This search looks for the pressure that brings the lattice parameter c of Li4SiSnP4 (Amm2) to 10.1529 Å, to within 0.0300 Å, using PBE calculations in CP2K 2026.2. Runs are available only at the following settings: 0, 3, 6 and 12 GPa.

Starting at 0 GPa, the run returns 10.7399 Å. It is known that pressure usually shortens the lattice parameters. As the value so far is too high, 3 GPa is the appropriate next setting. It yields 10.5157 Å. From the last two runs, a linear estimate places the target at about 7.9 GPa. At 6 GPa, the nearest setting available, the result is 10.4229 Å. A straight line through the last two runs reaches the target at about 14.7 GPa. The nearest available setting is 12 GPa, which gives 10.1448 Å. That lies within the tolerance, which ends the search.